Here, 11 crystals of space group Pm that contain tellurium are candidates for a Young's modulus of 27.75 GPa, with a tolerance of 0.80 GPa. Their Young's moduli are calculated singly with MACE-MPA-0, run in MACE, until one fits.

Previous calculations have established the formation energy of all the candidates, which are summarised in the table below.

| candidate | formation energy (eV/atom) |
|---|---|
| Cd8Te3Se2S3 | -0.5590 |
| Mg4TeS3 | -1.2722 |
| GeSnBiSb3Te8 | -0.0678 |
| In4Te2SeS | -0.3691 |
| Al4Te2SeS | -0.5031 |
| Ga4Te2SeS | -0.4110 |
| Mg6Cd2Hg2TeSeS8 | -0.9398 |
| Ge2BiSb3Te8 | -0.0322 |
| Bi2Sb2Te3Se3 | -0.0220 |
| BiSb2As5Te6 | -0.0336 |
| GaInTeS | -0.3945 |

The choice of candidates is guided by a trend seen in earlier results for crystals of space group Pm that contain tellurium, in which a higher formation energy is mostly accompanied by a lower Young's modulus.

The search starts with Ge2BiSb3Te8, which gives 26.47 GPa.

Too low, then. Moving to a lower formation energy leads to GeSnBiSb3Te8 (-0.0678 eV/atom), for which the calculation returns 27.59 GPa.

The result identifies this crystal as the one sought, which concludes the search.